A value of the biaxial strain in the (001) plane is sought for which HfO2 (P2_1/c) has a volume per atom of 11.44 Å³, within 0.02 Å³. The volume per atom is calculated with PBEsol using VASP 6.6.1. The available settings are restricted to -1.2, 0, +1.2 and +2.4 %.

The initial run is carried out at 0 % and gives 11.28 Å³. So far the value is too low. It is known that stretching a crystal usually gives it more volume, and the search is therefore moved to +1.2 %, where 11.43 Å³ results. The result agrees with the target, 11.44 Å³, to within the tolerance. The search is therefore stopped.